Goal: find a crystal among 13 crystals of space group R-3m that contain oxygen with a formation energy of -2.7846 eV/atom ± 0.0700 eV/atom. Each candidate gets its own PBEsol run in GPAW 26.7.0. For reference, the mean atomic mass of each candidate, known beforehand:

| candidate | mean atomic mass (u) |
|---|---|
| TiRuBi2O6 | 66.29 |
| Mg3P2O8 | 20.22 |
| Ba3P2O8 | 46.30 |
| Sr3P2O8 | 34.83 |
| Hf2NO | 96.75 |
| NaCu3O2 | 40.94 |
| Mg2Pt3O8 | 58.60 |
| Ca3P2O8 | 23.86 |
| CaMgO2 | 24.10 |
| CaPtO2 | 66.79 |
| CaTa4Sn3O14 | 61.09 |
| Cs2CdSe2O6 | 57.47 |
| KScO2 | 29.01 |

Among crystals of space group R-3m that contain oxygen, a higher mean atomic mass has mostly gone with a higher formation energy in earlier results, so the search uses that as a guide.

First candidate: NaCu3O2. Its formation energy comes out at -0.5939 eV/atom.

Too high. Going to a lower mean atomic mass, I picked Ca3P2O8 (23.86 u), which gives -2.9125 eV/atom.

The last two results, joined by a straight line, point to a mean atomic mass of about 24.80 u. Among the candidates left, CaMgO2 is nearest, with 24.10 u, and gives -2.8176 eV/atom.

This result fits, so this crystal is the answer and the search ends.